### Screening of crystals of space group I-4 for a target value of width of the top valence band

For 8 crystals of space group I-4, the task is to find one whose width of the top valence band equals 1.13 eV within 0.02 eV, by calculating the width of the top valence band of single candidates in the unnamed code with PBEsol.

Earlier calculations provide the volume per atom for every candidate, as shown below.

| candidate | volume per atom (Å³) |
|---|---|
| AlPO4 | 15.7 |
| CdIn2Te4 | 34.5 |
| CdGa2Te4 | 31.4 |
| Al2CdS4 | 22.1 |
| CdGa2Se4 | 25.2 |
| In2HgTe4 | 34.4 |
| ZnCu2GeS4 | 18.2 |
| BAsO4 | 11.5 |

In earlier results for crystals of space group I-4, the volume per atom and the width of the top valence band mostly rise together: a larger volume per atom goes with a larger width of the top valence band. This trend is used in selecting the next candidate.

The search begins with CdGa2Se4, giving 0.88 eV. To bring the value up, the next pick had a larger volume per atom. It was CdGa2Te4, whose volume per atom was 31.4 Å³, and the result was 1.05 eV. Joining the last two results by a straight line, the target corresponds to a volume per atom of approximately 34.3 Å³. The calculation for In2HgTe4, the nearest remaining candidate at 34.4 Å³, gave 1.12 eV. This is within the tolerance of the target, so this crystal is the one sought, and the search was ended after three runs.